Sought here is the share of Te replaced by Se at which SnSb2Te4 (C2/m) attains a mean nearest-neighbour distance of 2.929 Å, within 0.009 Å, as calculated with r2SCAN+rVV10 in VASP. For this search, the permitted settings are 0, 8.3, 41.7 and 75 % and no others.

At 75 %, the first run gives 2.883 Å.

Because the opening run already used the outermost setting and came out too low, the search could move in one direction only. The next run used 41.7 %, with the result 2.930 Å.

That is close enough to 2.929 Å, so the search stops after two runs.

By interpolation, the value of exactly 2.929 Å corresponds to about 42.41 %.